The aim is to find, among 13 crystals of space group P3m1 that contain phosphorus, a crystal with a lattice parameter a of 3.507 Å, to within 0.040 Å. Each candidate is calculated in turn with PW91 in SIESTA.

Each candidate's mean atomic mass is known in advance. The table gives it.

| candidate | mean atomic mass (u) |
|---|---|
| AlIn2Sb2P | 89 |
| AlInSbP | 74 |
| GaIn2Sb2P | 96 |
| ScGa2B3P6 | 34 |
| AlBPN | 21 |
| Al2PN | 25 |
| Al2GaP3 | 36 |
| GaInP2 | 62 |
| Al6SbAs2P3 | 44 |
| AlGaInP3 | 51 |
| Ga6SbAs2P3 | 65 |
| In2PN | 69 |
| Al2InP3 | 44 |

For crystals of space group P3m1 that contain phosphorus, earlier results show mean atomic mass and lattice parameter a mostly rising together: a higher mean atomic mass usually means a larger lattice parameter a. I pick candidates accordingly.

The first candidate is In2PN, and its lattice parameter a comes out as 3.906 Å. Too high. I pick Al6SbAs2P3, with a lower mean atomic mass of 44 u, and get 4.039 Å. Al6SbAs2P3 moved the result further from the target, so the mean atomic mass alone is not a reliable guide. With the last value too high, AlBPN is taken next, as its mean atomic mass (21 u) is lower. The calculation yields 3.188 Å. The linear estimate from the last two runs is a mean atomic mass near 30 u. The closest remaining candidate is ScGa2B3P6, at 34 u. It gives 3.513 Å. ScGa2B3P6 gives 3.513 Å, close enough to 3.507 Å. That took four runs in all.